At which biaxial strain in the (001) plane does the minimum direct gap of Zn3TeS2 (I-4m2) reach 1.486 eV, within 0.009 eV? Calculations with r2SCAN in the unnamed code answer this. Results can be obtained at -4.5, -3, -1.5 and 0 % only.

The search starts at 0 %. The result is 1.669 eV. The first run used an end setting. Its result is too high. So the remaining candidates all lie on one side. The run at -3 % comes next. It yields 1.560 eV. By a straight line through the last two results, the target lies at about -5.0 %. The nearest setting available is -4.5 %. There the result is 1.492 eV. This meets the target of 1.486 eV. The search took three runs.

Each run above appears in the table below. The rows follow the order of the runs.

| strain (%) | minimum direct gap (eV) |
|---|---|
| 0 | 1.669 |
| -3 | 1.560 |
| -4.5 | 1.492 |